At which pressure does the change in volume per atom of NiSb2O6 (P-31m) reach -2.87 %, within 0.10 %? We answer this with r2SCAN calculations in the unnamed code. The search is limited to 1.5, 3, 4.5 and 6 GPa. Runs at other settings are not possible.

At 6 GPa, the first run gives -3.79 %. After a first run at the end of the range that came out too low, only one direction is left. 3 GPa gives -2.01 %. A straight line through the last two runs reaches the target near 4.4 GPa. The closest available setting is 4.5 GPa, which gives -2.93 %. The value is close enough. The search ends after three runs.

Below is the full list of runs, in the order they were made.

| pressure (GPa) | change in volume (%) |
|---|---|
| 6 | -3.79 |
| 3 | -2.01 |
| 4.5 | -2.93 |